Among 11 sheets that contain aluminium, I look for one with a minimum direct gap of 2.57 eV, within 0.08 eV, calculating one candidate at a time with r2SCAN in GPAW 26.7.0. The mean nearest-neighbour distance of each candidate is known from earlier calculations and appears in the table below.

```
candidate   mean nearest-neighbour distance (Å)
AlP                                       2.263
Al3Se2S                                   2.395
AlS                                       2.318
AlBCO                                     1.707
AlTe                                      2.614
AlCl3                                     2.328
Al6Te3SeS2                                2.456
Al4Se3S                                   2.402
AlN                                       1.795
Al3TeSeS                                  2.425
Al2TeSe                                   2.554
```

I let earlier results for sheets that contain aluminium guide the choice. In those, the minimum direct gap is mostly smaller where the mean nearest-neighbour distance is larger.

AlCl3 goes first, at 6.28 eV.

The value is too high. Next is AlTe, with a larger mean nearest-neighbour distance of 2.614 Å, and it gives 2.20 eV.

The linear estimate from the last two results points to a mean nearest-neighbour distance of about 2.588 Å. Al2TeSe is nearest among those left, with 2.554 Å, and comes out at 2.52 eV.

This meets the target 2.57 eV within the tolerance, and the search ends with this crystal.